Goal: an in-plane stress of 1.28 GPa for Al5Cu3Pt2 (P4/mmm), within 0.20 GPa, by choosing the biaxial strain in the (001) plane. Method: PBE, run in the unnamed plane-wave code. Runs are available only at -1.5, -0.75, +0.75 and +1.5 %.

The search starts at -0.75 %, which gives -1.16 GPa.

At this point the value is too low. A known fact helps here: more stretching needs more tensile stress. It points the search toward +0.75 %. The value for +0.75 % is 0.53 GPa.

The last two runs define a straight line. That line hits the target at roughly +1.42 %. The run at +1.5 %, the nearest setting, gives 1.23 GPa.

The target was 1.28 GPa. This result lies within the tolerance, so we stop after three runs.